### Screening crystals that contain hafnium for a chosen formation energy

Which of 8 crystals that contain hafnium has a formation energy of -0.3529 eV/atom, within 0.0400 eV/atom? The formation energy is calculated with PET-OMat-S in UPET, one candidate at a time.

The table lists the mean nearest-neighbour distance of each candidate from earlier calculations.

\begin{tabular}{lrr}
\hline
candidate & structure & mean nearest-neighbour distance (Å) \\
\hline
Hf2V & P-3m1 & 2.822 \\
HfNiSi4 & R-3m & 2.394 \\
Hf5Ta3Si8 & Pmm2 & 2.659 \\
HfNb2CN2 & Imm2 & 2.218 \\
Hf2S & P6\_3/mmc & 2.634 \\
HfTi4C2N3 & Imm2 & 2.145 \\
ZrHfRu2 & Heusler & 2.821 \\
ZrHfTi2Mo8 & P3m1 & 2.764 \\
\hline
\end{tabular}

For crystals that contain hafnium, earlier results link a larger mean nearest-neighbour distance to a higher formation energy in most cases, which guides the choice of candidate.

Calculated first, Hf2V gives 0.1790 eV/atom.

The value is too high, so Hf2S is tried next for its smaller mean nearest-neighbour distance of 2.634 Å. It gives -1.0376 eV/atom.

A straight line through the last two results puts the target at a mean nearest-neighbour distance of about 2.740 Å. Of the crystals left, ZrHfTi2Mo8 comes nearest (2.764 Å), and it gives -0.0505 eV/atom.

By a straight line through the last two points, the target lies at a mean nearest-neighbour distance near 2.724 Å. The closest candidate left, Hf5Ta3Si8 at 2.659 Å, yields -0.3616 eV/atom.

This crystal is the one looked for, found after four runs.